The task: find the pressure at which Ni3Pd3Si2Ge (P-6) has a volume per atom of 12.510 Å³, to within 0.050 Å³. Each run is a PBEsol calculation in VASP 6.6.1. Keep in mind that runs can be done at 0, 4, 8, 12 and 16 GPa and nowhere in between.

At 12 GPa, the first result is 11.958 Å³. So far the result is too low. We know that pressure lowers the volume per atom, so we move to 8 GPa and get 12.151 Å³. Draw a straight line through the last two results: it hits the target near 0.6 GPa. The nearest setting we can use is 0 GPa, and it gives 12.601 Å³. Between 0 GPa and 8 GPa the result crosses the target. At 4 GPa, inside that range, it is 12.364 Å³. The target of 12.510 Å³ lies between the results for 0 GPa and 4 GPa, yet both miss the tolerance. We therefore report 0 GPa, the closer one, with 12.601 Å³. Drawing a line between the two results, we would reach the target near 1.5 GPa.